The question for this part of the work was which of 13 crystals that contain zinc reaches a mean nearest-neighbour distance of 2.43 Å, within 0.03 Å. We answered it with LDA calculations in SIESTA 5.4.2, one candidate after another.

We started from the known mean atomic mass of all candidates, given in the table below.

| candidate | structure | mean atomic mass (u) |
|---|---|---|
| Zn4Ni3Cu | I4/mmm | 63 |
| ZnCuS2 | P-4m2 | 48 |
| ZnCd3Te4 | Cm | 114 |
| ZnCdTe2 | P3m1 | 108 |
| ZnHgSeS | P3m1 | 94 |
| ZnHg4S5 | I-4m2 | 103 |
| ZnAg2GeSe2S2 | Fmm2 | 72 |
| MgZn6O7 | C2/m | 38 |
| ZnNi2O4 | spinel | 35 |
| ZnPb4Se5 | I4/mmm | 129 |
| ZnSnO3 | R32 | 46 |
| ZnAlPS | R3m | 39 |
| ZnSiB2C | Pmn2_1 | 25 |

Since earlier work on crystals that contain zinc found that a higher mean atomic mass usually accompanies a larger mean nearest-neighbour distance, the candidates were chosen with this in mind.

1. For ZnAg2GeSe2S2, the first candidate, the mean nearest-neighbour distance turned out to be 2.36 Å.
2. With the value below the target, we moved to ZnHgSeS, whose mean atomic mass of 94 u is higher, and found 2.42 Å.

The search therefore stopped with this crystal as the one being looked for.